Screening of phosphorus-doped crystals by change in volume per atom

Using r2SCAN+rVV10 in the unnamed plane-wave code, the change in volume per atom of 12 phosphorus-doped crystals is calculated one candidate at a time until one lies within 0.200 % of -2.886 %.

The table below lists the distance to the site's neighbours of each candidate from earlier calculations.

| candidate | crystal structure | defect | mean distance to neighbours (Å) |
|---|---|---|---|
| KSrCO3F | P-6m2 | P-doped, cell of 42 atoms | 1.7619 |
| TaS2 | P6_3/mmc | P-doped, cell of 24 atoms | 2.4555 |
| GaInTe2 | I4/mcm | P-doped, cell of 32 atoms | 2.3685 |
| Mo3TeSeS4 | Cm | P-doped, cell of 45 atoms | 2.4079 |
| Hf3WSe8 | Pmm2 | P-doped, cell of 24 atoms | 2.5228 |
| GeBi2Te4 | R-3m | P-doped, cell of 28 atoms | 2.7199 |
| WMo3Te7Se | P3m1 | P-doped, cell of 48 atoms | 2.3870 |
| CuInS2 | I-42d | P-doped, cell of 32 atoms | 2.3493 |
| WMoSe2S2 | Pm | P-doped, cell of 24 atoms | 2.4117 |
| GeSb2Te4 | R3m | P-doped, cell of 28 atoms | 2.6376 |
| Si2GeSnC2 | P3m1 | P-doped, cell of 36 atoms | 2.3453 |
| MgGeAs2 | I-42d | P-doped, cell of 32 atoms | 2.4055 |

Among phosphorus-doped crystals, a larger distance to the site's neighbours has mostly gone with a smaller change in volume per atom in earlier results, and the search uses this as a guide.

For the first candidate, P-doped Si2GeSnC2, the change in volume per atom comes out as 2.913 %. This lies above the target. With its larger distance to the site's neighbours of 2.7199 Å, P-doped GeBi2Te4 is calculated next and gives -2.982 %. The crystal matches the target value -2.886 % within the tolerance, which ends the search.